# Selecting from crystals of space group C2/m by mean nearest-neighbour distance

The task is to find, among 12 crystals of space group C2/m, a crystal whose mean nearest-neighbour distance is 2.111 Å, to within 0.020 Å. Each candidate is calculated in turn with PBEsol in VASP.

Each candidate's mean atomic mass is known in advance. The values are as follows.

```
candidate,mean atomic mass (u)
Sr2RuSnO6,49.10
BiS2,91.03
Mn2PdPt,102.84
LiInO,45.92
NbMo2Se4,85.81
Ba3Nb4Pb3S16,73.78
NaSbS2,52.22
Ru3Sb4,112.89
MnCoPd2,81.68
Mg8ZnCdO10,26.61
Sc4AlN5,27.68
Sr2RuBiO6,58.13
```

In earlier results for crystals of space group C2/m, the mean atomic mass and the mean nearest-neighbour distance have mostly risen together, so that a higher mean atomic mass usually means a larger mean nearest-neighbour distance. We follow this pattern when choosing the next candidate.

1. The first candidate is NbMo2Se4, with a mean nearest-neighbour distance of 2.542 Å.
2. This is above the target. A lower mean atomic mass should help. LiInO has a mean atomic mass of 45.92 u, and its result is 1.978 Å.
3. A linear estimate from the two most recent results suggests a mean atomic mass of roughly 55.33 u. The closest candidate left is Sr2RuBiO6, at 58.13 u, which yields 2.101 Å.

This matches the target within the tolerance, so this crystal is the one we were looking for.